The task is to find a crystal among 12 crystals of four elements whose minimum direct gap is 1.172 eV. A deviation of 0.200 eV is allowed. We calculate one candidate after another with G0W0@PBEsol in VASP 6.6.1. The crystal structures were relaxed beforehand with PBEsol. For all candidates, the mean atomic mass is known in advance. It is listed below.

| candidate | structure | mean atomic mass (u) |
|---|---|---|
| AlGaB2N4 | Amm2 | 22 |
| Ba2LaNbO6 | C2/m | 60 |
| InCuW2O8 | P2 | 56 |
| Zn2Cd2SeS3 | P3m1 | 66 |
| Li4YSbO6 | C2 | 28 |
| AlGa2SbP2 | I-4m2 | 58 |
| CaCdC2O6 | R-3 | 27 |
| ScGaInN3 | P3m1 | 45 |
| SiGeN2O | Cm | 29 |
| Al4SbAs2P | R3m | 51 |
| Be3CdSe3S | R3m | 51 |
| Hf2TiSiO8 | I-4m2 | 47 |

The choice is guided by earlier results for crystals of four elements. In those, the mean atomic mass and the minimum direct gap mostly move in opposite directions. A higher mean atomic mass therefore points to a smaller minimum direct gap.

ScGaInN3 is calculated first. Its minimum direct gap is 2.620 eV.

The last result is too high. We therefore try InCuW2O8, whose mean atomic mass of 56 u is higher. This gives 1.236 eV.

This crystal meets the tolerance. The search ends after two runs.